Locating the pressure at which NbWO5 (I4mm) reaches a set mean nearest-neighbour distance

Find the pressure for which the mean nearest-neighbour distance of NbWO5 (I4mm) is 1.9121 Å, to within 0.0010 Å. The mean nearest-neighbour distance comes from PET-OMat-S calculations in UPET. The available settings are 0, 1.5, 3, 4.5 and 6 GPa. There are no runs at any other setting.

Starting point: 0 GPa, which gives 1.9190 Å. Current value: too high. The physics says that pressure usually brings the atoms closer together, so the next setting is 3 GPa, and it yields 1.9044 Å. On a straight line through the last two results, the target sits at about 1.4 GPa. At 1.5 GPa, the nearest setting, we get 1.9115 Å. That is close enough to 1.9121 Å, within the tolerance, so the search ends after three runs.